**Identifying a crystal of specified band gap among crystals of four elements**

The question addressed is which of 11 crystals of four elements reaches a band gap of 4.7 eV, within 0.2 eV. The band gap is obtained candidate by candidate from HSE06 calculations in VASP 6.6.1. The crystal structures used in these calculations had previously been relaxed with PBEsol. For all candidates, the mean atomic mass is available in advance, as shown below.

| candidate | structure | mean atomic mass (u) |
|---|---|---|
| MgCd3TeSe3 | P3m1 | 90.8 |
| Li3Al2GaO6 | C2/m | 20.0 |
| Si2As3PO14 | P1 | 26.8 |
| Ga2In2As3P | Pmm2 | 78.1 |
| ZrHf2TiSe8 | P-42m | 94.0 |
| LuYAl2O6 | R3 | 41.4 |
| ZnCdW2O8 | P2 | 56.1 |
| Zr4Zn3SnO12 | Im-3 | 43.6 |
| ScGaP2O8 | P-4 | 25.4 |
| TiSnPb2O6 | Pmm2 | 67.7 |
| Ga2In3As2P3 | Imm2 | 72.7 |

Earlier results for crystals of four elements show that those with a higher mean atomic mass mostly have a smaller band gap. This guides the choice of candidates. For MgCd3TeSe3, the first candidate, the band gap comes out as 1.6 eV. Since the result is too low, the search moves to a lower mean atomic mass. The candidate ZnCdW2O8, whose mean atomic mass is 56.1 u, gives 4.3 eV. A linear estimate from the two latest results gives a mean atomic mass of approximately 51.0 u. Of the candidates not yet calculated, Zr4Zn3SnO12 lies nearest at 43.6 u, and it yields 4.7 eV. It is thus the crystal that was sought, and the search ends here.